This part of the data set looks for a crystal among 8 crystals of four elements whose minimum direct gap is 1.10 eV, to within 0.10 eV. Candidates are calculated one after the other with r2SCAN in VASP 6.6.1. The crystal structures used here had already been relaxed with PBE before these calculations were run.

For every candidate, the mean atomic mass is known in advance and is listed in the following table.

| candidate | mean atomic mass (u) |
|---|---|
| Ga2InBN4 (Cm) | 40 |
| LaLuGa2O6 (P4/mmm) | 55 |
| Ag2SiPbS4 (C2/m) | 72 |
| YScGaN3 (P3m1) | 41 |
| Ba2NbBiO6 (Fm-3m) | 67 |
| Sc2GaInO6 (R3) | 37 |
| LiGeBO4 (I-4) | 22 |
| Y3Al3In2N8 (Cm) | 43 |

The choice of candidates followed a trend seen in earlier results for crystals of four elements, where a higher mean atomic mass mostly comes with a smaller minimum direct gap.

Calculating LaLuGa2O6 first yields a minimum direct gap of 3.75 eV. To bring the value down, the search turns to Ag2SiPbS4, which has a higher mean atomic mass of 72 u. Its result is 0.89 eV. From a straight line through the previous two points, the target should correspond to a mean atomic mass of about 71 u. The candidate nearest to this is Ba2NbBiO6, with 67 u, which gives 2.59 eV. The search ended after three runs without a match. Taken together, the results so far and the rule that guided the search point to a crystal with a mean atomic mass between 67 u and 72 u, but none of the untried candidates falls in that range. The closest result was that of Ag2SiPbS4, at 0.89 eV.